Goal for AlIn2As2P (Cm): find the pressure at which its density reaches 4.73 g/cm³, within 0.03 g/cm³. We calculate this with PBE in VASP. The available settings are limited to 0, 2, 4 and 8 GPa, and the answer must be sought among these.

First run at 0 GPa: 4.60 g/cm³. The value so far is too low. Since pressure raises the density, the next run uses 2 GPa, which gives 4.75 g/cm³. This falls within the tolerance of the target, and the search ends after two runs. Between the runs, interpolation gives about 1.73 GPa for exactly 4.73 g/cm³.